Among 14 crystals that contain aluminium, one with a formation energy of -0.9456 eV/atom is sought. The tolerance is 0.0400 eV/atom. Calculations run one by one with VASP and PBEsol.

Earlier calculations give the volume per atom of each candidate. The table lists these values.

```
candidate          volume per atom (Å³)
AlIn5N6 (P3m1)                     14.6
Li2AlInS4 (I-4)                    20.9
Al2NiCu2 (R3m)                     12.5
AlIr (CsCl type)                   13.4
RbAlH8N4 (P4/n)                     9.4
Al6NiPt3 (P3m1)                    15.3
Al5GaAs2N4 (P31m)                  14.0
Al2Ga3Sb4N (Imm2)                  24.1
AlGa8InSb10 (Pm)                   29.3
AlIn3Sb3N (R3m)                    27.1
Al3NO3 (R-3m)                       9.1
Al5In3Sb8 (P3m1)                   31.2
TiTa2NbAl8 (Imm2)                  15.8
Al4NiCu2Ru (Pmmm)                  12.7
```

For crystals that contain aluminium, the volume per atom and the formation energy tend to rise together. A larger volume per atom usually means a higher formation energy. The search uses this pattern.

The calculation for TiTa2NbAl8 comes first. Its formation energy is -0.3062 eV/atom. The target is lower. Hence Al3NO3 is tried, whose volume per atom is smaller at 9.1 Å³. Its value is -2.6330 eV/atom. The last two results, joined by a straight line, suggest a volume per atom of about 14.0 Å³. Among those left, Al5GaAs2N4 (14.0 Å³) is closest, and it gives -0.7153 eV/atom. The linear estimate from the last two results is a volume per atom of roughly 13.4 Å³. AlIr, with 13.4 Å³, is the closest of those left, and its result is -0.9438 eV/atom. The crystal matches the target within the tolerance. No further candidates are needed.